The task is to find which of 11 crystals that contain aluminium has an elastic constant C11 of 249.83 GPa, within 9.00 GPa. The elastic constant C11 is calculated with PET-OMat-S in UPET 0.3.1, one candidate at a time.

Earlier calculations give the formation energy of every candidate. These values are collected in the following table.

```
candidate,formation energy (eV/atom)
Mn2Al3Co (P4/mmm),-0.394
Al5CoRh4 (P4/m),-0.980
AlNiPt (P3m1),-0.451
Al5CoAg2 (P-3m1),-0.099
Al4As2PN (R3m),-0.468
Al2Mo (antifluorite),0.445
Hf8Al2C3N3 (P3m1),-1.194
TiAl2Ag (R3m),-0.070
TiAlAgRu (I-4m2),-0.283
Al3Sb2P (I-4m2),-0.251
Ta2AlC (R3m),-0.547
```

Among crystals that contain aluminium, a higher formation energy has mostly gone together with a lower elastic constant C11 in earlier results, and the search makes use of this.

We begin with Al5CoRh4 and obtain 306.73 GPa. The result lies above the target. We therefore turn to a crystal with a higher formation energy, namely Ta2AlC (-0.547 eV/atom), and obtain 332.83 GPa. With Ta2AlC the value moved the wrong way. The formation energy guides the search, but it does not decide everything, and we carry on. Since the value is too high, the next candidate is Al3Sb2P, with a higher formation energy of -0.251 eV/atom. Its result is 107.66 GPa. A straight line through the last two results puts the target at a formation energy of about -0.438 eV/atom. Of the remaining candidates, AlNiPt comes nearest, at -0.451 eV/atom, and it gives 243.56 GPa. Since the result is within the tolerance, the search has found its crystal.